Calculations with PBEsol in FLEUR are used to find which of 10 crystals of space group C2 has a band gap of 1.207 eV. Candidates are taken one by one, and a deviation of up to 0.050 eV is accepted. The structures come from an earlier relaxation with r2SCAN.

For each candidate, the mean atomic mass is already available:

| candidate | mean atomic mass (u) |
|---|---|
| In7As2P5 | 79.18 |
| Cu4AgSn | 80.13 |
| Sc3Al2InN6 | 32.31 |
| Ti2WSi5Ge | 54.74 |
| GaIn3Te2Se2 | 103.42 |
| Y2ScIn3N6 | 54.27 |
| ZrTiNb4N6 | 49.56 |
| Sc2In2Sb3F3 | 74.18 |
| TaAl2W3Mo2 | 122.29 |
| Sc2In2N3F3 | 41.86 |

The search relies on a trend seen in earlier results for crystals of space group C2. Those with a higher mean atomic mass mostly have a smaller band gap.

The first candidate is Ti2WSi5Ge. Its band gap comes out as 0.000 eV. The value lies below the target, so the next candidate needs a lower mean atomic mass. Sc3Al2InN6, with 32.31 u, gives 1.232 eV. That settles it: this is the crystal that was looked for.